To find which of 12 crystals of space group R-3m had a basal-plane thermal expansion coefficient at 300 K of 11.13 ×10⁻⁶/K (tolerance 0.30 ×10⁻⁶/K), I calculated the basal-plane thermal expansion coefficient at 300 K candidate by candidate using Quantum ESPRESSO with PBEsol. For each candidate, the shear modulus from earlier calculations is shown in the table.

\begin{tabular}{lr}
\hline
candidate & shear modulus (GPa) \\
\hline
KYSe2 & 25 \\
KTlO2 & 34 \\
RbYTe2 & 18 \\
KScO2 & 68 \\
Ca2PI & 23 \\
KYO2 & 54 \\
LiRhO2 & 51 \\
LiYSe2 & 28 \\
InAlN2 & 135 \\
Ca2NCl & 42 \\
GaAlN2 & 180 \\
KLaO2 & 38 \\
\hline
\end{tabular}

Earlier results for crystals of space group R-3m showed that those with a higher shear modulus mostly had a smaller basal-plane thermal expansion coefficient at 300 K, so I used that to guide the choice.

First I calculated RbYTe2. Its basal-plane thermal expansion coefficient at 300 K was 14.21 ×10⁻⁶/K. That was too high, so I took a crystal with a higher shear modulus next: KScO2, with a shear modulus of 68 GPa. It gave 11.18 ×10⁻⁶/K. Since that was close enough to 11.13 ×10⁻⁶/K, this crystal was the one sought.